Question: what biaxial strain in the (001) plane gives Si2SnO6 (C222) a volume per atom of 16.02 Å³, within 0.03 Å³? The runs below use r2SCAN as implemented in VASP. I can run calculations only at the following settings: -2.4, -1.2, 0, +1.2 and +2.4 %.

Starting at +2.4 %, I get 16.39 Å³. The value so far is too high. Since stretching a crystal usually gives it more volume, I moved to 0 %, which gives 16.17 Å³.

Drawing a straight line through the last two results puts the target near -1.6 %. At -1.2 %, the nearest setting, I obtain 16.03 Å³. The value is close enough to 16.02 Å³, so I end the search after three runs.